The question here is at which share of Ti replaced by Ge the mean nearest-neighbour distance of TiO2 (P6_222) reaches 1.7217 Å, within 0.0040 Å. We answer it with LDA calculations in CP2K. Runs can only be done at the following settings: 0, 33.3, 66.7 and 100 %.

We start at 0 % and get 1.7921 Å. With the first run at one end of the range and its value too high, the remaining choices all lie on one side. Running 66.7 % gives 1.7203 Å. That lands within the tolerance, so we are done after two runs. For reference, interpolation between the runs gives about 65.4 % for exactly 1.7217 Å.